Finding the biaxial strain in the (001) plane that gives Ti3SiO8 (C2/m) its wanted density

The aim is to find the biaxial strain in the (001) plane at which Ti3SiO8 (C2/m) attains a density of 4.24 g/cm³, to within 0.01 g/cm³. Calculations with PBEsol in VASP provide the answer. We restrict the runs to -2, -1, 0, +1 and +2 %, and no intermediate settings are computed.

Starting at -1 %, we find 4.31 g/cm³. The value so far is too high. Since stretching a crystal usually lowers its density, the search moves to +1 %, which gives 4.24 g/cm³. With this result inside the tolerance, the search concludes.